For GaSb (wurtzite), the question is what biaxial strain in the (10-10) plane gives a volume per atom of 28.920 Å³, within 0.080 Å³. Runs at different settings were calculated in GPAW with PBEsol. Calculations can only be carried out at the following settings: -2, -1, 0, +1 and +2 %.

A first run is made at 0 %, and it gives 28.505 Å³. The current result is too low. From physics it is known that stretching a crystal usually gives it more volume. Following this, the next run used +1 % and gave 28.918 Å³. With this value inside the tolerance, the search is finished.